**Searching among crystals that contain silicon for a target minimum direct gap**

We search 10 crystals that contain silicon for one whose minimum direct gap equals 7.5 eV within 0.2 eV. Each candidate requires a calculation with HSE06@PBE, carried out in GPAW. The crystal structures had been relaxed with r2SCAN before these calculations. The following table gives the known mean atomic mass of every candidate.

| candidate | structure | mean atomic mass (u) |
|---|---|---|
| Si5GeP8 | Cc | 32.9 |
| Si9Pb | I-4 | 46.0 |
| Hf2Si2SO7 | Cm | 46.4 |
| ZrSi3O8 | P3 | 25.3 |
| KSi2BO6 | P2_12_12_1 | 20.2 |
| ZnCdSiGeO6 | R3 | 37.4 |
| SiGe3Sn2N8 | Pm | 42.5 |
| LaTaSiGeO8 | I-4m2 | 45.7 |
| ZrSi3O8 | Fmm2 | 25.3 |
| SiGe2 | I-4m2 | 57.8 |

Since earlier results for crystals that contain silicon show that a higher mean atomic mass mostly comes with a smaller minimum direct gap, the candidates are chosen with this in mind. For Si5GeP8, taken first, the result is 1.2 eV. This is too low, so a crystal with a lower mean atomic mass is chosen next: KSi2BO6, with a mean atomic mass of 20.2 u. It gives 7.4 eV. This crystal is therefore the one that was sought, and the search ends here.